We look for the pressure that brings the change in volume per atom of TiTa2Co9 (P4/mmm) to −1.51 %, allowing a tolerance of 0.20 %. The calculations use PET-OMat-S in UPET 0.3.1. Since calculations could be done at 2.5, 5, 7.5 and 10 GPa only, the question must be answered among these values.

A first calculation at 2.5 GPa yields −1.10 %. The first run used a setting at the end of the available range, and its result was too high. Only settings on one side therefore remain, and the next to try is 5 GPa, which gives −2.17 %. The target of −1.51 % lies between the results for 2.5 GPa and 5 GPa, which are neighbouring settings, but neither result is within the tolerance. The closer of the two is 2.5 GPa, at −1.10 %. A straight line between them would reach the target at about 3.5 GPa.